### Looking for the biaxial strain in the (001) plane that gives SrTe (rock salt) the wanted volume per atom

Task: tune the biaxial strain in the (001) plane until SrTe (rock salt) has a volume per atom of 37.12 Å³, within 0.10 Å³. All runs are PBE in SIESTA. The available settings are limited to -1.6, -0.8, 0, +0.8 and +1.6 %, and the answer must be sought among these.

Run 1 at 0 % gives 37.67 Å³.

With the value too high and knowing that stretching a crystal usually gives it more volume, we step over to -0.8 %. That run gives 37.16 Å³.

That matches 37.12 Å³ within the tolerance. Search finished.